# MgIn (P4/mmm): volume per atom against biaxial strain in the (110) plane

This search varies the biaxial strain in the (110) plane for MgIn (P4/mmm). The target is a volume per atom of 23.12 Å³, give or take 0.05 Å³. The calculations use PBE in VASP. Runs are possible only at -2, -1, 0, +1 and +2 %.

At −2 %, the first run yields 23.02 Å³. So far the result is too low. Since stretching a crystal usually gives it more volume, the next run uses 0 %. The result is 23.53 Å³. The target is bracketed by the runs at −2 % and 0 %. We run at −1 % in between and get 23.26 Å³. The target of 23.12 Å³ lies between the results for −2 % and −1 %. Neither result is within the tolerance. The closer one is −2 %, with 23.02 Å³. A straight line between the two results reaches the target at about −1.6 %.